Locating a crystal with a set band gap among crystals of space group Pmn2_1 that contain oxygen

Of 9 crystals of space group Pmn2_1 that contain oxygen, which reaches a band gap of 1.43 eV, within 0.06 eV? Calculations with rev-vdW-DF2 in VASP answer this, one candidate at a time. Values of the mean nearest-neighbour distance, taken from earlier calculations, are listed for all candidates.

```
candidate  mean nearest-neighbour distance (Å)
MoSeO6                                  1.7290
GeO                                     1.9422
MoSO6                                   1.6384
SnO                                     2.1494
PbO                                     2.2499
CrTeO6                                  1.7884
WMoO6                                   1.7875
SnPbO2                                  2.1998
MoTeO6                                  1.8436
```

Within crystals of space group Pmn2_1 that contain oxygen, earlier results show mean nearest-neighbour distance and band gap mostly rising together, a larger mean nearest-neighbour distance with a larger band gap. This guides the search.

The first candidate is MoTeO6, with a band gap of 0.00 eV. The result lies below the target, so PbO is tried next, as its mean nearest-neighbour distance is larger (2.2499 Å). It gives 1.71 eV. Following a linear estimate, the target should lie at a mean nearest-neighbour distance of about 2.1834 Å. No remaining crystal is closer to this than SnPbO2, at 2.1998 Å. Its result is 1.45 eV. The result is within the tolerance. This crystal is the one sought, found after three runs.